We search for the pressure at which the volume per atom of GaAlAs2 (R3m) reaches 22.12 Å³ within 0.03 Å³, computing each run with LDA in CP2K. We restrict the calculations to the settings 0, 0.5, 1, 1.5 and 2 GPa, since the setup admits no others.

We begin with a run at 2 GPa. It gives 21.71 Å³. The current value is too low. Since pressure lowers the volume per atom, the search moves to 1 GPa, which gives 21.98 Å³. A straight line through the two latest runs points to about 0.48 GPa. The closest available setting, 0.5 GPa, returns 22.13 Å³. This is close enough to the target of 22.12 Å³, and the protocol ends after three runs.